Among 11 films with (001) faces, one with an ionisation energy of 3.7 eV to within 0.1 eV is sought. Candidates are calculated one after another, using r2SCAN in the unnamed plane-wave code.

The candidates and their mean nearest-neighbour distance, known from earlier calculations, are as follows.

| candidate | crystal structure | film | mean nearest-neighbour distance (Å) |
|---|---|---|---|
| Ga2O3(001) | C2/m | 11.3 Å | 1.8426 |
| LiNbO3(001) | C2/c | 14.7 Å | 1.8817 |
| Al2Ga2GeO8(001) | C2/m | 7.6 Å | 1.8107 |
| SrHfO3(001) | Pnma | 8.6 Å | 2.1068 |
| CaC2(001) | I4/mmm | 6.3 Å | 1.6744 |
| Li2O(001) | Pnma | 11.7 Å | 1.8979 |
| GeO2(001) | rutile | 7.3 Å | 1.8208 |
| ZnMoO4(001) | P2/c | 9.7 Å | 1.8095 |
| TiO2(001) | C2/m | 12.4 Å | 1.8509 |
| Th2CeO6(001) | Immm | 5.8 Å | 2.3255 |
| NaSb(001) | P2_1/c | 5.5 Å | 3.0168 |

The selection relies on a trend seen in earlier results for films with (001) faces: a larger mean nearest-neighbour distance mostly accompanies a lower ionisation energy. The first calculation, for Al2Ga2GeO8(001), gives 7.0 eV. With the value too high, the next choice is Th2CeO6(001), whose mean nearest-neighbour distance of 2.3255 Å is larger. The calculation gives 4.2 eV. Since the value exceeds the target, the search moves to a larger mean nearest-neighbour distance and takes NaSb(001) (3.0168 Å). Its result is 3.7 eV. The value is within the tolerance of the target, so this is the crystal that was looked for, and three runs were needed.